We search among 14 films with (11-20) faces for one with a net spin moment per atom of 1.032 μB within 0.060 μB, computing one candidate at a time with PBEsol in VASP. Before the search starts, we list the density of states near the Fermi level of each candidate from earlier calculations.

| candidate | crystal structure | film | DOS within 0.2 eV of the Fermi level (states/eV per atom) |
|---|---|---|---|
| CoAg2Sn2(11-20) | P-6m2 | 4.4 Å | 0.9 |
| FeCoPt(11-20) | P3m1 | 4.0 Å | 1.4 |
| NiPt(11-20) | R-3m | 6.7 Å | 1.6 |
| Fe2Pd3Te5(11-20) | – | 10 Å, Fe at the surface | 0.8 |
| TiMnSb2(11-20) | – | 8 Å, Ti at the surface | 0.8 |
| V2Te2S(11-20) | P-6m2 | 7.5 Å | 0.5 |
| CrFeTeSe(11-20) | P3m1 | 3.9 Å | 1.1 |
| Co2Cu(11-20) | CdI2 type | 4.9 Å | 0.9 |
| MgMnMo2N4(11-20) | P-3m1 | 4.3 Å | 0.6 |
| TiN(11-20) | WC type | 5.7 Å | 0.6 |
| FeCo2(11-20) | P-6m2 | 4.9 Å | 1.1 |
| Cr3Mo2B10(11-20) | – | 7 Å, Mo at the surface | 0.7 |
| Co3Ni3Pd2Pt(11-20) | – | 8 Å, Pt at the surface | 1.3 |
| MnBi(11-20) | NiAs type | 4.2 Å | 0.7 |

Earlier results indicate that, among films with (11-20) faces, the net spin moment per atom is mostly larger when the density of states near the Fermi level is higher. We let this guide the search.

We begin with Fe2Pd3Te5(11-20) and find 0.346 μB.

The result lies below the target. We move to a higher density of states near the Fermi level and choose CrFeTeSe(11-20) (1.1 states/eV per atom), which yields 1.037 μB.

That is within the tolerance, so the search has found its crystal.